Which strain along [001] under uniaxial stress gives YGaIn2N4 (Pm) a volume per atom of 15.33 Å³, within 0.01 Å³? To find out, we ran SevenNet-l3i5 calculations in SevenNet at several settings. Only the settings -2, -1, 0, +1 and +2 % were available for the runs.

We begin at 0 %, which yields 15.41 Å³.

With the value too high, the choice of the next setting follows from the fact that stretching a crystal usually gives it more volume. Accordingly, -2 % is tried next, and it yields 15.33 Å³.

The search is therefore complete after two runs.